# A search of crystals of two elements for a chosen density

The aim is to identify, among 13 crystals of two elements, a crystal with a density of 4.33 g/cm³ within 0.40 g/cm³, calculating the density of one candidate after another with PBE in CP2K 2026.2.

What is known beforehand is the mean atomic mass of each candidate, as given below.

| candidate | structure | mean atomic mass (u) |
|---|---|---|
| CaSi2 | R-3m | 32.08 |
| TaC | rock salt | 96.48 |
| Ti3Al | Cu3Au type | 42.65 |
| WO3 | P-42_1m | 57.96 |
| GePb3 | P-4m2 | 173.56 |
| Hg2Bi | cubic Laves | 203.39 |
| MnRh | CsCl type | 78.92 |
| TcO2 | I4_1/amd | 43.00 |
| FeN | zinc blende | 34.93 |
| SnO2 | R32 | 50.24 |
| Lu3Ru2 | P6_3/m | 145.41 |
| Ge7Sn | P3m1 | 78.39 |
| InS | wurtzite | 73.44 |

Within crystals of two elements, previous results suggest that a higher mean atomic mass usually comes with a higher density, so the mean atomic mass serves as a guide.

The calculation for Ge7Sn, the first candidate, yields a density of 5.09 g/cm³.

As the result is too high, the search moves to a lower mean atomic mass and takes InS (73.44 u), which comes out at 4.19 g/cm³.

With this the result falls inside the tolerance, which identifies the crystal that was looked for.